## The biaxial strain in the (0001) plane at which GaS (R-3m) reaches a target band gap

The aim of this experiment is to find the biaxial strain in the (0001) plane at which GaS (R-3m) has a band gap of 1.67 eV, with a tolerance of 0.01 eV. The runs use PBE+D3(BJ) in GPAW. We can perform runs at -2.4, -1.2, 0, +1.2 and +2.4 %, but at no other settings.

At 0 %, the starting point, the calculation gives 1.43 eV. The value lies below the target, and a single point does not tell the direction, so we try −1.2 % next and obtain 1.64 eV. The value moved toward the target but did not reach it. Going further, to −2.4 %, gives 1.67 eV. With this the target of 1.67 eV is met within the tolerance, and the search is complete.